### Crystals that contain carbon: a search by density

Our task is to find, among 16 crystals that contain carbon, a crystal whose density is 9.5 g/cm³, within 0.2 g/cm³. We use PBE in the unnamed plane-wave code and calculate one candidate after another.

Here is the mean atomic mass of each candidate, which is already known:

| candidate | structure | mean atomic mass (u) |
|---|---|---|
| Cr2C | P4/nmm | 39 |
| SiC | NiAs type | 20 |
| ZrC | CsCl type | 52 |
| Si2C | Fmmm | 23 |
| Si2C3 | P4/mmm | 18 |
| Al3C2 | R-3m | 21 |
| SiC | Cmm2 | 20 |
| SiC5 | R32 | 15 |
| Al3C | Fm-3m | 23 |
| Ti2C5 | I4/mmm | 22 |
| Mg2AlCoC6N6 | Fm-3m | 18 |
| Hf4C | P6/mmm | 145 |
| Nb4C | F-43m | 77 |
| Nb3Te2HC4 | P-4m2 | 58 |
| NaC3 | Cmcm | 15 |
| Cd2C | P6mm | 79 |

Earlier results tell us something useful about crystals that contain carbon: when the mean atomic mass is higher, the density is mostly higher as well. This guides which candidate we pick.

For Al3C, the first one we try, the density is 2.7 g/cm³. We are below the target, which points to a higher mean atomic mass. The next candidate is Hf4C, with a mean atomic mass of 145 u, and it gives 9.4 g/cm³. So this is the crystal we were looking for, and the search stops here after two runs.